### The Debye temperature of crystals of space group P4/mmm and a search for a chosen value

We are looking for a crystal among 16 crystals of space group P4/mmm whose Debye temperature is 344.3 K to within 10.0 K. The Debye temperature is calculated for one candidate after another, using MACE-MPA-0 in MACE 0.3.16. Here are the candidates with their mean atomic mass, which is known in advance.

<table>
<tr><th>candidate</th><th>mean atomic mass (u)</th></tr>
<tr><td>SrNb2SnO6</td><td>49</td></tr>
<tr><td>Sc2PI3</td><td>84</td></tr>
<tr><td>TiTaB2</td><td>63</td></tr>
<tr><td>AgPd</td><td>107</td></tr>
<tr><td>NbAlRu2</td><td>81</td></tr>
<tr><td>CaHf2PbO6</td><td>70</td></tr>
<tr><td>LuMgNO</td><td>57</td></tr>
<tr><td>Al4CuPt</td><td>61</td></tr>
<tr><td>SrZnO2</td><td>46</td></tr>
<tr><td>Al2Os6C</td><td>134</td></tr>
<tr><td>SrZrAl2O6</td><td>33</td></tr>
<tr><td>LuMnHg2</td><td>158</td></tr>
<tr><td>FePt2Mo</td><td>135</td></tr>
<tr><td>GaInAs2</td><td>84</td></tr>
<tr><td>TaNbRu2</td><td>119</td></tr>
<tr><td>Hf2SnPbO6</td><td>78</td></tr>
</table>

A useful guide here comes from earlier results for crystals of space group P4/mmm. In these, a higher mean atomic mass is mostly found together with a lower Debye temperature, and we chose candidates accordingly. The first candidate is LuMnHg2, and its Debye temperature comes out as 177.9 K. That lies below the target, so we move to TaNbRu2, which has a lower mean atomic mass of 119 u. The calculation gives 306.5 K. A linear estimate from the last two results points to a mean atomic mass of roughly 108 u. Among the crystals not yet calculated, AgPd is nearest at 107 u, and we obtain 243.8 K. The result for AgPd moved away from the target, against the rule of thumb. So the mean atomic mass is not all that counts, and we continue the search. Since we are below the target, we look for a lower mean atomic mass. For Sc2PI3 it is 84 u, and the result is 246.0 K. Since we are below the target, we look for a lower mean atomic mass. For Al4CuPt it is 61 u, and the result is 339.1 K. That matches the target of 344.3 K, and so this crystal is the one sought. The search took five runs in total.